The question addressed here is at which biaxial strain in the (0001) plane the Fermi velocity of TiAl (WC type) reaches 2.87 ×10⁵ m/s, within 0.01 ×10⁵ m/s. It is answered by PBE calculations in VASP 6.6.1. Only the settings 0, +1, +2 and +3 % are accessible to the calculations.

The initial run is made at 0 % and yields 2.93 ×10⁵ m/s.

The search began at an extreme of the available settings. The value obtained there was too high, which leaves only settings on one side. Of these, +2 % is taken next and gives 2.83 ×10⁵ m/s.

From a linear estimate based on the last two runs, the target lies at about +1.2 %. The next run is therefore made at +1 %, the nearest available setting, and gives 2.88 ×10⁵ m/s.

Since this is within the tolerance, the search terminates here, having required three runs.